# Worked exercise: setting the lattice parameter a of Al (fcc) through the pressure

We wanted to find the pressure at which the lattice parameter a of Al (fcc) came to 3.9394 Å, within 0.0080 Å, and answered this with AM05 calculations in SIESTA 5.4.2. Runs could be carried out only at 0, 4, 8 and 16 GPa, so the search was restricted to these settings.

The first run, at 16 GPa, gave 3.8278 Å.

Given a value that was too low, and given that pressure usually shortens the lattice parameters, the search moved to 4 GPa. The calculation returned 3.9360 Å. The result was close enough to 3.9394 Å, within the tolerance, and the search stopped here.